To locate the pressure at which MgZnPbS3 (Imm2) attains a volume per atom of 18.62 Å³ within 0.08 Å³, we performed MACE-MPA-0+D3(BJ) calculations in MACE 0.3.16 at several settings. Only the settings 0, 2, 4 and 6 GPa are admissible in the runs, which means that the search proceeds over these values alone.

Starting at 2 GPa, we obtain 19.32 Å³. As the current result is too high and pressure lowers the volume per atom, the search continues on the side this indicates, with 6 GPa. That run gives 18.42 Å³. Since the results at 2 GPa and 6 GPa bracket the target, we continue at 4 GPa, which lies between them, and obtain 18.84 Å³. The search ends without a setting that satisfies the tolerance. Settings 4 GPa and 6 GPa are neighbours and their results enclose the target of 18.62 Å³, yet both miss it by more than allowed. Interpolating linearly between them places the target near 5.0 GPa, while the closest actual result, 18.42 Å³, belongs to 6 GPa.

All calculations made in the course of this search appear in the table below, in the order in which they were run.

| pressure (GPa) | volume per atom (Å³) |
|---|---|
| 2 | 19.32 |
| 6 | 18.42 |
| 4 | 18.84 |